## Search among crystals of four elements for a wanted band gap

Aim: among 9 crystals of four elements, find one with a band gap of 0.393 eV, within 0.020 eV. Candidates are calculated one by one with PBEsol+D3 in GPAW 26.7.0. The crystal structures were relaxed beforehand with PBE+D3(BJ). Known in advance for all candidates: the mean atomic mass.

| candidate | structure | mean atomic mass (u) |
|---|---|---|
| Ga2In2TeSe3 | P3m1 | 92 |
| Ga4Te2SeS | P3m1 | 81 |
| InSb3Te5Se | Cm | 120 |
| SbI3Cl5F3 | P1 | 61 |
| Bi2Sb2Te3Se3 | Cm | 128 |
| Bi4Sb4Te5Se7 | P2/m | 126 |
| CuSbPCl | P3m1 | 63 |
| InBi2SbTe6 | Cm | 142 |
| GaInTeSe | R3m | 98 |

For crystals of four elements, mean atomic mass and band gap have mostly moved in opposite directions in earlier results: a higher mean atomic mass, a smaller band gap. Candidates are picked accordingly.

1. The first candidate, GaInTeSe, gives 0.279 eV.
2. Since the value is below the target, Ga2In2TeSe3 follows, with its lower mean atomic mass of 92 u. It gives 0.000 eV.
3. The value for Ga2In2TeSe3 went the wrong way. The mean atomic mass is evidently not the only factor. A lower mean atomic mass should raise the result. Candidate CuSbPCl (63 u) gives 0.383 eV.

This crystal meets the target within tolerance, found after three runs. End of search.